### Locating the pressure at which AgAsSe2 (R-3m) attains a required lattice parameter c

Using SIESTA with PBE, we determined which pressure brings the lattice parameter c of AgAsSe2 (R-3m) to 19.877 Å, allowing a deviation of 0.010 Å. Runs are available at 0, 0.5, 1, 1.5 and 2 GPa and at no other settings.

We began at 0 GPa, which yields 20.000 Å. The value obtained so far is too high. Since pressure usually shortens the lattice parameters, the next run was made at 1 GPa, which gives 19.872 Å. With the target of 19.877 Å now matched within the tolerance, the search ends after two runs. Interpolation between the calculated points suggests that exactly 19.877 Å corresponds to approximately 0.961 GPa.